## Locating the biaxial strain in the (110) plane at which Al4NiCu3 (P4/mmm) reaches a set volume per atom

The aim is to find the biaxial strain in the (110) plane at which Al4NiCu3 (P4/mmm) has a volume per atom of 12.65 Å³, to within 0.02 Å³. Calculations use PET-OMat-S in UPET. Runs are possible only at -1.5, -0.75, 0, +0.75 and +1.5 %, so the answer is limited to these settings.

Starting from 0 %, the calculation returns 12.87 Å³.
The value so far is too high. Since stretching a crystal usually gives it more volume, the next run moves to -0.75 %. It gives 12.76 Å³.
Drawing a straight line through the last two points gives about -1.50 %. The nearest setting we can use, -1.5 %, yields 12.65 Å³.
With this, the target is met and the search is complete.

Table of runs to date, in the order performed:

```json
[
  {"strain (%)": 0, "volume per atom (Å³)": 12.87},
  {"strain (%)": -0.75, "volume per atom (Å³)": 12.76},
  {"strain (%)": -1.5, "volume per atom (Å³)": 12.65}
]
```